The task is to find, among 10 crystals that contain aluminium, one with a minimum direct gap of 1.61 eV ± 0.05 eV. The candidates are calculated one after another with PBE in VASP.

For each candidate, the table lists the volume per atom obtained in earlier calculations.

```
candidate,volume per atom (Å³)
AlGa2P3 (Cmc2_1),20.85
AlIn3P4 (R3m),24.94
LiAlO2 (R3m),9.02
AlGa4InP6 (P3m1),21.75
Al2Ga5InAs8 (Cm),24.40
CsLaAl2As2 (Pm),35.11
Al2GaSb2As (Pm),27.88
Y2AlIn2N5 (Imm2),12.95
AlGaSb2N4 (Pm),15.03
Sc2AlIn3N6 (P1),14.55
```

For crystals that contain aluminium, earlier results suggest that a larger volume per atom usually comes with a smaller minimum direct gap, so the choice follows that trend.

The search begins with AlGa4InP6, and the result is 0.94 eV. The last value is too low. Choosing a smaller volume per atom leads to AlGa2P3, with a volume per atom of 20.85 Å³, which gives 1.62 eV. Its result lies within the tolerance, so this is the crystal that was looked for.